**Picking a crystal by phonon-limited resistivity at 300 K among crystals of space group I4/mmm that contain rhodium**

Among 11 crystals of space group I4/mmm that contain rhodium, I looked for one with a phonon-limited resistivity at 300 K of 6.1 μΩ cm, give or take 1.0 μΩ cm. Each candidate was calculated separately with PBEsol in the unnamed code. From earlier calculations we already know the Drude plasma energy of every candidate:

| candidate | Drude plasma energy (eV) |
|---|---|
| Pt2Rh | 8.281 |
| LaRh2B2C | 4.442 |
| CaRh2P2 | 3.039 |
| LaRh2Ge2 | 3.984 |
| BaRh2As2 | 4.143 |
| BaRh2P2 | 4.286 |
| PtRhRu2 | 8.889 |
| SrRh2P2 | 4.356 |
| LaRh2Si2 | 4.002 |
| CuRh2 | 6.273 |
| PtRh3 | 8.964 |

For crystals of space group I4/mmm that contain rhodium, earlier results suggest that those with a higher Drude plasma energy mostly have a lower phonon-limited resistivity at 300 K. That helps narrow down which candidate to try. Starting with CaRh2P2, the calculated phonon-limited resistivity at 300 K is 54.5 μΩ cm. Too high. Moving to a higher Drude plasma energy, the next candidate is PtRh3 (8.964 eV), which gives 5.7 μΩ cm. This one meets the target of 6.1 μΩ cm, so the search ends here after two runs.